Determination of the biaxial strain in the (001) plane that sets the band gap of SnO (Pmn2_1)

The aim is to find the biaxial strain in the (001) plane at which SnO (Pmn2_1) has a band gap of 1.413 eV, within 0.007 eV. The band gap is calculated with rVV10 in the unnamed code. Runs are possible only at the following settings: -2, -1, 0, +1 and +2 %.

Run 1 is made at 0 %. Result: 1.435 eV. Since the value is too high and its dependence on the setting is not yet known, a second run is made at +2 %. It gives 1.494 eV. A straight line through the last two runs reaches the target at about -0.7 %. The nearest available setting is -1 %, which gives 1.400 eV. Final state of the search: no setting within the tolerance. The results for the neighbouring settings -1 % and 0 % enclose 1.413 eV. Of the two, -1 % comes closest, at 1.400 eV. The straight-line estimate for reaching the target is about -0.6 %.